At which biaxial strain in the (100) plane does the density of Ag2PH2Cl (Pm) come to 4.457 g/cm³, within 0.005 g/cm³? To answer this, PBE+D3(BJ) calculations are run in GPAW 26.7.0 at several settings. Only the settings -1, -0.5, 0, +0.5 and +1 % can be computed.

The starting point is 0 %, and the result there is 4.513 g/cm³. Because stretching a crystal usually lowers its density, and the value so far is too high, the workflow moves to +1 %. This run gives 4.457 g/cm³. With this result inside the tolerance, the workflow stops, having used two runs in total.